The aim of this search is to find the pressure at which the lattice parameter c of ZrTa7C8 (P2/m) reaches 10.4555 Å, within 0.0040 Å. Each setting is checked by a calculation with r2SCAN in GPAW 26.7.0. Runs are possible only at the following settings: 0, 2.5, 5 and 7.5 GPa.

The search begins at 0 GPa, where the calculation gives 10.5315 Å.

The latest result is too high. The next setting is taken from the side indicated by the fact that pressure usually shortens the lattice parameters, so the search proceeds to 2.5 GPa, where the value is 10.5045 Å.

Following a straight line through the previous two runs, the target should lie near 7.0 GPa. The nearest setting that can be used is 7.5 GPa, and it yields 10.4530 Å.

Since the result falls inside the tolerance, the search is complete after three runs.